At which biaxial strain in the (010) plane does the volume per atom of W3MoO12 (Pmmm) come to 13.41 Å³, within 0.03 Å³? We answered this with PET-MAD-S 1.6 calculations in UPET. Only -1.6, -0.8, 0, +0.8 and +1.6 % are available as settings for the runs.

We started at +0.8 %. This gives 13.79 Å³. It is known that stretching a crystal usually gives it more volume. The result so far was too high, so the next setting was 0 %. This gave 13.66 Å³. From a straight line through the last two results, the target lies at about -1.54 %. At -1.6 %, the closest setting, the value is 13.39 Å³. The search stops here, since the result matches 13.41 Å³ within the tolerance.